Among 12 films with (100) faces, one with an ionisation energy of 4.78 eV (tolerance 0.10 eV) is sought. Each candidate is calculated in turn with TPSS in VASP. Each structure was first relaxed with r2SCAN. The table lists the band gap of every candidate, as known from earlier calculations.

| candidate | crystal structure | film | band gap (eV) |
|---|---|---|---|
| CuBiSeO(100) | P4/nmm | 7.8 Å | 0.5 |
| SrCaTi2O6(100) | I-42m | 10.8 Å | 2.7 |
| CdPb2S3(100) | Immm | 4.0 Å | 2.0 |
| AlGa2Sb3(100) | Imm2 | 4.3 Å | 1.2 |
| ThSO(100) | P4/nmm | 7.9 Å | 2.3 |
| Al4GaSb5(100) | Imm2 | 8.7 Å | 0.8 |
| Mg2SeS(100) | Pmmn | 7.5 Å | 1.9 |
| LaLuO3(100) | P2_1/m | 11.9 Å | 3.5 |
| SrZrO3(100) | Pnma | 8.7 Å | 3.7 |
| Pb2SeS(100) | P4/nmm | 8.6 Å | 1.2 |
| HfO2(100) | rutile | 12.0 Å | 4.2 |
| SiGeO4(100) | Cmmm | 15.3 Å | 3.1 |

Guide: for films with (100) faces, earlier results show a higher ionisation energy mostly where the band gap is larger.

The first run, for SrZrO3(100), gives 5.79 eV. Too high, hence SrCaTi2O6(100), with band gap 2.7 eV, which is smaller. It gives 6.23 eV. The rule of thumb fails for SrCaTi2O6(100): its result is further from the target. Band gap does not settle it, so the search continues. To come down, the search turns to a smaller band gap: AlGa2Sb3(100) (band gap 1.2 eV) yields 4.94 eV. To come down, the search turns to a smaller band gap: Al4GaSb5(100) (band gap 0.8 eV) yields 4.84 eV. This is the crystal sought. The search took four runs.